Calculations with PBEsol, done in VASP, are used to find the strain along [001] under uniaxial stress at which the transverse strain of ZnSe (zinc blende) comes to 0.6 %, within a tolerance of 0.1 %. For reference, the available settings are -3, -1.5, +1.5 and +3 %, and no others.

The first run, at +3 %, gives -1.1 %. The value so far is too low. Since a crystal that is stretched in one direction usually shrinks across it, the next run moves to +1.5 %, which gives -0.6 %. A linear estimate from the last two runs puts the target near -2.1 %. The closest setting that can be used is -1.5 %, and it gives 0.6 %. This lies within the tolerance, so the search ends after three runs.